**Band gap across crystals that contain zirconium: looking for a match**

Question for this entry: which of the 10 crystals that contain zirconium reaches a band gap of 1.63 eV (within 0.20 eV)? Each candidate gets its own WC calculation in SIESTA 5.4.2.

For each candidate I already have the mean atomic mass:

| candidate | structure | mean atomic mass (u) |
|---|---|---|
| BaZr2SnO6 | Amm2 | 53 |
| ZrHfO4 | Cmmm | 56 |
| ZrC | zinc blende | 52 |
| ZrHfO4 | Pban | 56 |
| ZrAlNi2 | P6_3/mmc | 59 |
| Zr2HfN3 | P2_1/m | 67 |
| Mg2ZrO4 | spinel | 29 |
| ZrHf4O10 | C2/m | 64 |
| ZrTiPb2O6 | P4/mmm | 65 |
| ZrTaSiN | R3m | 79 |

Earlier results for crystals that contain zirconium show that those with a higher mean atomic mass mostly have a smaller band gap. I use this to choose the next candidate. Candidate 1 is ZrHfO4 (Cmmm). Result: 3.53 eV. That is too high, so next is a crystal with a higher mean atomic mass: ZrTiPb2O6, at 65 u. It gives 1.65 eV. Close enough to 1.63 eV. This is the one.